The task is to find, among 12 crystals of three elements, a crystal whose minimum direct gap is 1.62 eV within 0.10 eV. We use PBE+D3 in GPAW and calculate one candidate after the other. The atomic positions and cell shapes were relaxed with r2SCAN first.

The table below lists the mean atomic mass of each candidate, which is already known.

\begin{tabular}{lr}
\hline
candidate & mean atomic mass (u) \\
\hline
MgSiO3 (R-3) & 20.08 \\
KBiS2 (R-3m) & 78.05 \\
LiAgCl2 (R-3m) & 46.43 \\
NaCuO2 (Cmc2\_1) & 29.63 \\
Cd5PbS6 (Cm) & 80.13 \\
LiCuCl2 (R-3m) & 35.35 \\
SnSiO4 (Pmma) & 35.13 \\
AgGaS2 (I-42d) & 60.43 \\
CaGeO3 (R-3c) & 32.14 \\
MgSnAs2 (I-42d) & 73.21 \\
ZnCd5S6 (Cm) & 68.32 \\
Al3SbAs2 (P3m1) & 58.76 \\
\hline
\end{tabular}

Earlier results tell us something useful here: among crystals of three elements, the minimum direct gap is mostly smaller when the mean atomic mass is higher. The choice of candidates follows this trend.

Starting with KBiS2, we get a minimum direct gap of 1.80 eV. The value is too high, so we choose Cd5PbS6, which has a higher mean atomic mass of 80.13 u. The calculation gives 1.68 eV. This lies within the tolerance of the target, so we have found our crystal.